## Target Debye temperature: a search through crystals of space group Pmm2 that contain oxygen

Which of 10 crystals of space group Pmm2 that contain oxygen reaches a Debye temperature of 347.35 K? A deviation of up to 5.00 K is accepted. The candidates are calculated one after the other, using MACE-MPA-0 in MACE.

For each candidate, the volume per atom was calculated earlier. The table below collects these values.

```
candidate,volume per atom (Å³)
KLiTa2O6,12.998
BaSrHf2O6,14.525
LiNbSO,15.977
NaLiTa2O6,12.745
CaTi2PbO6,13.796
ScCuSO,14.745
HfTi2Pb3O9,13.909
RbLiTa2O6,13.273
SrHf2SnO6,14.487
SrZr2PbO6,15.062
```

Guide for the search: earlier results for crystals of space group Pmm2 that contain oxygen. In these, the Debye temperature is mostly lower where the volume per atom is larger. First, NaLiTa2O6 is tried. Its Debye temperature is 472.93 K. The last result is too high. A crystal with a larger volume per atom is next. This is BaSrHf2O6, with a volume per atom of 14.525 Å³. It gives 478.85 K. BaSrHf2O6 did not bring the result closer. The volume per atom is only a rough guide. Since the value is too high, LiNbSO follows. Its volume per atom of 15.977 Å³ is larger. The calculation gives 349.59 K. This crystal matches the target of 347.35 K. The search is complete after three runs.